Which of 11 crystals of space group Cm has a minimum direct gap of 1.35 eV, within 0.04 eV? The minimum direct gap is calculated one candidate at a time with PBEsol in VASP. For each candidate, the mean nearest-neighbour distance from earlier calculations is shown in the table.

\begin{tabular}{lr}
\hline
candidate & mean nearest-neighbour distance (Å) \\
\hline
Al6PN5 & 1.93 \\
AlB5As2P4 & 2.01 \\
ZrTiPb2Se6 & 2.54 \\
ScAl4Ga3N8 & 1.91 \\
Mg2Zn3O5 & 1.97 \\
AlGa6InN8 & 1.94 \\
Ge3PbTe4 & 2.88 \\
AlGa3In2As6 & 2.48 \\
Al2Se2S & 2.33 \\
AlB3P4 & 2.01 \\
MgZn2CdSe4 & 2.49 \\
\hline
\end{tabular}

For crystals of space group Cm, a larger mean nearest-neighbour distance mostly goes with a smaller minimum direct gap. The choice of candidate follows this.

First candidate: Mg2Zn3O5. Result: 1.49 eV. The value is above the target, so we pick a larger mean nearest-neighbour distance. AlB5As2P4 has 2.01 Å and gives 1.33 eV. This crystal is the one that was looked for.